Which of 9 films with (001) faces that contain oxygen has an electron affinity of 1.6 eV, within 0.1 eV? I calculate the electron affinity with PBEsol in Quantum ESPRESSO, one candidate at a time.

The band gap of each candidate is known from earlier calculations and is listed below.

\begin{tabular}{lrrr}
\hline
candidate & crystal structure & film & band gap (eV) \\
\hline
Al2Si2O7(001) & – & 9 Å, Al at the surface & 4.8 \\
BiPO4(001) & Cmcm & 7.2 Å & 4.0 \\
MgTi2O5(001) & Cmcm & 5.0 Å & 2.8 \\
TaNO(001) & C2/m & 12.8 Å & 1.7 \\
Mg2ZnO3(001) & Immm & 9.0 Å & 1.4 \\
LiAlO2(001) & P4\_12\_12 & 14.1 Å & 3.9 \\
BeO(001) & P4\_2/mnm & 6.7 Å & 5.3 \\
Ca3Mo3Se4O8(001) & – & 8 Å, Se at the surface & 1.0 \\
MgZr2O5(001) & Cmcm & 5.2 Å & 3.5 \\
\hline
\end{tabular}

For films with (001) faces that contain oxygen, earlier results link a larger band gap to a lower value of electron affinity in most cases. I pick candidates with this in mind.

1. My first run is for BiPO4(001), and the result is 3.2 eV.
2. That is too high, so I take a crystal with a larger band gap next: BeO(001), whose band gap is 5.3 eV. It gives 1.6 eV.

That matches the target of 1.6 eV within the tolerance, and I stop after two runs.